## Finding the share of Co replaced by Cu that gives YCo5 (P6/mmm) a desired density of states near the Fermi level

Using Quantum ESPRESSO with PBEsol, we looked for the share of Co replaced by Cu at which YCo5 (P6/mmm) attains a density of states near the Fermi level of 1.26 states/eV per atom, accepting results within 0.01 states/eV per atom. Runs are available at 0, 3.33, 6.67 and 10 % and at no other settings.

At 3.33 %, the starting point, the result is 1.33 states/eV per atom.

Since the result is too high and one run alone does not show the direction, a second run followed at 6.67 %. It yields 1.29 states/eV per atom.

A straight line through the last two runs reaches the target at about 9.2 %. The nearest available setting is 10 %, which gives 1.26 states/eV per atom.

This is within the tolerance of the target value, so the search ends here after three runs.